The aim is to find which of 11 films with (100) faces has an ionisation energy of 4.79 eV, within 0.20 eV. The ionisation energy is calculated with PBEsol in the unnamed plane-wave code, one candidate at a time.

The table below gives the band gap of each candidate, taken from earlier calculations.

| candidate | crystal structure | film | band gap (eV) |
|---|---|---|---|
| BaAgSeF(100) | P4/nmm | 6.5 Å | 1.11 |
| Cd2SiSnP4(100) | I-4 | 5.8 Å | 0.99 |
| Si5C(100) | I-4m2 | 5.4 Å, H-capped | 0.19 |
| GaAg2BS4(100) | I-4 | 5.5 Å | 1.33 |
| CdSO4(100) | Pmn2_1 | 16.3 Å | 2.97 |
| CuAsS(100) | Pnma | 5.6 Å | 0.35 |
| Sc4AlN5(100) | I4/m | 10.4 Å | 0.50 |
| Ga3As2P(100) | Imm2 | 5.9 Å | 0.19 |
| V2O5(100) | Pmmn | 5.3 Å | 2.49 |
| ZrO2(100) | P2_1/c | 5.1 Å | 3.36 |
| Ba2SnPbO6(100) | I4/m | 8.9 Å | 0.49 |

The search is guided by a trend seen in earlier results for films with (100) faces, where a larger band gap mostly comes with a higher ionisation energy.

Starting with ZrO2(100), we obtain 7.36 eV. The value is above the target. The next candidate therefore has a smaller band gap: GaAg2BS4(100), at 1.33 eV, gives 5.43 eV. Joining the last two results with a straight line points to a band gap of about 0.66 eV. Among those still untried, Sc4AlN5(100) (0.50 eV) is nearest, and its result is 3.72 eV. A straight line through the last two results puts the target at a band gap of about 1.02 eV. Of the crystals left, Cd2SiSnP4(100) comes nearest (0.99 eV), and it gives 4.88 eV. This is the crystal the search was looking for, so no further candidates need to be checked.